Search over pressure for a chosen density of Si4GeC3 (Pmm2)

The question here is which pressure brings the density of Si4GeC3 (Pmm2) to 3.593 g/cm³, within 0.020 g/cm³. I ran LDA in SIESTA to find it. The available runs cover 0, 2, 4, 6 and 8 GPa and nothing in between.

At 0 GPa the result is 3.438 g/cm³. At this point the value was too low, and it is known that pressure raises the density. Following that, I tried 4 GPa, which gave 3.607 g/cm³. That is within the tolerance, so I ended the search here after two runs. Between the runs, the interpolated setting for exactly 3.593 g/cm³ is about 3.67 GPa.